Which of these 9 crystals of space group Fd-3m has a maximum zone-centre phonon frequency without LO shift of 208.06 cm⁻¹, give or take 20.00 cm⁻¹? One candidate at a time, SevenNet-l3i5 calculations in SevenNet 0.13.0 answer that.

Earlier calculations give the volume per atom of every candidate, listed below.

```
candidate  volume per atom (Å³)
LiGa                     15.340
Sc2Zr2O7                 12.444
Cd2Ru2O7                 12.261
Ru3O4                    11.627
Sr2NF                    19.338
LiIn                     20.549
Sc2Ti2O7                 10.963
LiAl                     16.004
LiReO4                   14.450
```

For crystals of space group Fd-3m, earlier results suggest that a larger volume per atom usually comes with a lower maximum zone-centre phonon frequency without LO shift, so the choice follows that trend.

For LiGa, the first candidate, the calculation gives 335.94 cm⁻¹. With the last result too high, LiAl follows (volume per atom 16.004 Å³, which is larger), and it gives 375.71 cm⁻¹. Here LiAl breaks the rule of thumb, moving away from the target, so more than volume per atom matters. To bring the value down, Sr2NF is next, as its volume per atom is larger (19.338 Å³). The result is 401.24 cm⁻¹. That moved away from the target for Sr2NF, so the rule based on volume per atom clearly has limits. Since the result is above the target, I picked LiIn, with a larger volume per atom of 20.549 Å³, and got 217.01 cm⁻¹. This crystal matches 208.06 cm⁻¹ within tolerance, which ends the search.